The aim is to find the strain along [0001] under uniaxial stress at which the band gap of Si3Ge3N8 (R3) reaches 2.742 eV, within 0.005 eV, using PBE calculations in VASP. For now, the runs are limited to the settings -0.5, 0, +0.5 and +1 %.

Starting at 0 %, the calculation gives 2.839 eV. Since the value is too high and a single run gives no direction, +1 % is tried next, with a result of 2.740 eV. Being within the tolerance, this result concludes the search. Exactly 2.742 eV would correspond to about +0.980 %, interpolated between the runs.